### Which of the crystals of space group P3m1 reaches the wanted maximum zone-centre phonon frequency without LO shift

This section describes a search among 8 crystals of space group P3m1 for a maximum zone-centre phonon frequency without LO shift of 521 cm⁻¹, within a tolerance of 20 cm⁻¹. Each candidate was calculated in turn with PBE as implemented in CP2K.

For each candidate, the volume per atom is already known from earlier calculations, as listed below.

| candidate | volume per atom (Å³) |
|---|---|
| ReWMoS9 | 27.174 |
| YInO3 | 13.383 |
| GaAlN2 | 11.262 |
| Al2InBi3 | 35.564 |
| GeSnPb4 | 39.476 |
| Cd2TeSe | 33.145 |
| InBPN | 14.231 |
| GePb2C | 26.461 |

In earlier results for crystals of space group P3m1, the volume per atom and the maximum zone-centre phonon frequency without LO shift mostly move in opposite directions, so that a larger volume per atom goes with a lower maximum zone-centre phonon frequency without LO shift. We use this to pick candidates.

A first calculation for Al2InBi3 gives 273 cm⁻¹. The value lies below the target. A crystal with a smaller volume per atom is therefore next: GePb2C, whose volume per atom is 26.461 Å³. It gives 420 cm⁻¹. This is below the target, so we turned to InBPN, whose volume per atom of 14.231 Å³ is smaller. Its result is 905 cm⁻¹. Taken together, the results so far and the rule that guided the search place the wanted crystal at a volume per atom between 14.231 Å³ and 26.461 Å³. None of the candidates not yet computed falls within this interval, so the search ends here. The closest result was obtained for GePb2C, at 420 cm⁻¹.